For HfPbSO2 (P4/mmm), which pressure gives a band gap of 1.28 eV, within 0.01 eV? We answer this with calculations in CP2K, using PBEsol. Runs are possible at 0, 3, 6, 9 and 12 GPa and at no other settings.

The first run, at 0 GPa, gives 1.32 eV. With the first setting already at the limit of the range and its result too high, every remaining candidate lies on one side. Next in line is 3 GPa, with a result of 1.28 eV. The result falls within the tolerance, so no further runs are needed. In all, two runs were made.